At which pressure does the volume per atom of Hf (hcp) reach 21.720 Å³, within 0.050 Å³? I answered this with CHGNet 0.3.0 calculations in the chgnet package. Runs are possible at 0, 1.5, 3 and 4.5 GPa and at no other settings.

At 0 GPa the result is 22.375 Å³.

The result so far is too high. Since pressure lowers the volume per atom, I moved to 1.5 GPa, which gives 22.108 Å³.

By a straight line through the two latest results the target lies at about 3.7 GPa. At 3 GPa, the closest available, I get 21.708 Å³.

The target of 21.720 Å³ is met within the tolerance, and the search stops.